The aim is a film height of 3.272 Å (tolerance 0.008 Å) for VSe2 (sheet), to be reached by varying the share of Se replaced by Br. Calculations use PET-OMat-S in UPET. Only the settings 0, 4.17, 7.14 and 12.5 % are admissible for the calculations.

Starting from 12.5 %, the calculation gives 3.346 Å. The first run used a setting at one end of the available range and gave a value above the target, so only settings on one side remain. The next run, at 4.17 %, gives 3.253 Å. Drawing a straight line through the last two results points to about 5.9 %. The run at 7.14 %, closest to this, gives 3.272 Å. No further adjustment is required, as this result meets the tolerance.